Control of volume per atom in ZrZnAgC2 (I-4m2) by biaxial strain in the (001) plane

This study identifies, by calculation, the biaxial strain in the (001) plane required for the volume per atom of ZrZnAgC2 (I-4m2) to equal 18.96 Å³ within 0.03 Å³. All runs use PBE as implemented in the unnamed plane-wave code. Runs are available exclusively at -2.4, -1.6, -0.8 and 0 %, and no intermediate settings were examined.

The search begins at 0 %, where the value is 19.15 Å³.

The present value is too high. Because stretching a crystal usually gives it more volume, the appropriate next setting is -1.6 %, and this yields 18.75 Å³.

The last two runs, joined by a straight line, indicate a setting of about -0.76 %. The nearest available choice is -0.8 %, returning 18.95 Å³.

This value meets the target within the tolerance, and no further calculations are required.